For LiCl (rock salt), the share of Cl replaced by Br is sought at which the lattice parameter a equals 5.3803 Å within a tolerance of 0.0200 Å. The lattice parameter a is calculated with PBEsol using Quantum ESPRESSO. Calculations are available only at 0, 25, 50, 75 and 100 %.

A first calculation at 75 % yields 5.3336 Å. The value lies below the target, but with only one point the direction in which to proceed is undetermined. A run at 25 % gives 5.1611 Å.

A straight line through the last two runs reaches the target at about 89 %. The nearest available setting lies at 100 %, where the result is 5.4116 Å. The results for 75 % and 100 %, two neighbouring settings, enclose the target of 5.3803 Å, and no setting between them is available. Neither result is within the tolerance. The closer one is 100 %, with 5.4116 Å, and a straight-line estimate reaches the target at about 90 %.